**Matching a wanted lattice parameter a among crystals with the rock-salt structure**

We look among 8 crystals with the rock-salt structure for a lattice parameter a of 4.733 Å, within 0.060 Å. The lattice parameter a is computed for a single candidate at a time, using PBE+D3 in VASP 6.6.1.

The mean atomic mass of every candidate is already known. The table lists it.

```
candidate  mean atomic mass (u)
InTe                     121.21
HoSe                     121.95
PbSe                     143.09
AlCl                      31.22
TmS                      100.50
HfC                       95.25
CdO                       64.20
PbTe                     167.40
```

Earlier results for crystals with the rock-salt structure show a pattern. Those with a higher mean atomic mass mostly have a larger lattice parameter a. This guides the choice of the next candidate.

InTe comes first. It gives 6.242 Å. Too high. CdO has a lower mean atomic mass, namely 64.20 u, so it comes next. It gives 4.760 Å. The result is within the tolerance of the target value. This crystal is the answer.